Task: find the share of As replaced by Sb that brings the transverse speed of sound of AlAs (zinc blende) to 3.15 km/s. The result may deviate by 0.03 km/s. We compute with PBE+D3(BJ) in SIESTA. We can run the calculation at 0, 25, 50, 75 and 100 %, and at no other setting.

At 50 %, the first run yields 2.90 km/s.

The result falls short of the target. We need a second point to see the trend. At 25 %, the value is 3.14 km/s. That lies within the tolerance. The search took two runs.